Which of these 13 crystals of two elements comes to a minimum optical phonon frequency of 211 cm⁻¹ within 4 cm⁻¹? Candidates are taken one at a time, with PBEsol calculations in GPAW.

The table below gives the volume per atom of every candidate, taken from earlier calculations.

```
candidate	volume per atom (Å³)
Fe3Pt (Cu3Au type)	12.489
Ca2Si (Pnma)	26.702
InPt3 (Cu3Au type)	15.910
FeNi3 (Cu3Au type)	10.671
Si11Ge (Pmm2)	20.339
Al2Ga (I4/mmm)	16.641
Nb3Pt (Pm-3n)	16.835
PtMo (WC type)	14.990
Cu3Au (Cu3Au type)	12.985
TiMo3 (R-3m)	15.264
InFe3 (Cu3Au type)	13.264
SiGe (P2_1/m)	21.448
AgMo (P4/mmm)	15.692
```

For crystals of two elements, earlier data show a lower minimum optical phonon frequency mostly accompanying a larger volume per atom. That trend informs which candidate comes next.

1. First up is AgMo, which gives 130 cm⁻¹.
2. That is too low, so a crystal with a smaller volume per atom is next: Fe3Pt, whose volume per atom is 12.489 Å³. It gives 143 cm⁻¹.
3. Since that is too low, FeNi3 is run next for its smaller volume per atom (10.671 Å³). It gives 212 cm⁻¹.

This is the crystal we were looking for, so the search stops here.